**Finding the share of Ta replaced by Nb at which Ta5VN6 (P-6) reaches a target longitudinal speed of sound**

This section asks which share of Ta replaced by Nb gives Ta5VN6 (P-6) a longitudinal speed of sound of 6.6 km/s, within 0.1 km/s, and answers it with MACE-MPA-0 calculations in MACE. Calculations can be done at 20, 60, 80 and 100 % and at no other setting.

A first calculation at 20 % yields 5.4 km/s. A value that is too low at the outermost setting leaves a single direction open. The search therefore continues with 80 % and obtains 6.6 km/s. With this value the target of 6.6 km/s is met, and no further run is needed.